Calculations with PBEsol, performed in GPAW 26.7.0, are used to determine the strain along [010] under uniaxial stress at which Ti3NbSi2Ge2 (Pmmm) attains a volume per atom of 15.27 Å³, to within 0.01 Å³. The set of settings at which calculations were possible is limited to 0, +0.75, +1.5 and +2.25 %.

At 0 %, the initial run yields 15.20 Å³.

Given that the present result is too low, and given that stretching a crystal usually gives it more volume, the appropriate next setting is +0.75 %. It gives 15.27 Å³.

The result is therefore within the tolerance, and the search concludes.